Crystals of space group P-1 that contain oxygen: identification of a crystal with a specified volume per atom

Among 13 crystals of space group P-1 that contain oxygen, a crystal with a volume per atom of 10.2 Å³, within 0.3 Å³, was sought. The volume per atom was calculated for one candidate at a time with PBE+U in VASP 6.6.1.

For all candidates, the mean atomic mass is already known and is given in the following table.

\begin{tabular}{lr}
\hline
candidate & mean atomic mass (u) \\
\hline
K4CoSi2O7 & 27 \\
Li3Fe4SnO8 & 31 \\
NaFe2Ge3O9 & 33 \\
MnOs2As4O14 & 46 \\
Na2VMn2O7 & 27 \\
TiFeRuO5 & 36 \\
Mn2SbO4 & 42 \\
Mn2SbO5 & 39 \\
LiMn2Ge3O9 & 32 \\
RbVI2O8 & 43 \\
MnHg2TeO6 & 68 \\
Li2Mn3O6 & 25 \\
TiInFeO5 & 37 \\
\hline
\end{tabular}

Earlier results for crystals of space group P-1 that contain oxygen show that those with a higher mean atomic mass mostly have a larger volume per atom. This trend guided the choice of candidates. For MnOs2As4O14, the first candidate, the calculated volume per atom is 13.3 Å³. The result is too high. The next candidate, LiMn2Ge3O9, has a lower mean atomic mass (32 u) and gives 12.7 Å³. Too high. Moving to a lower mean atomic mass, the next candidate is Li2Mn3O6 (25 u), which yields 10.3 Å³. With this result within the tolerance, the search is complete. It required three runs.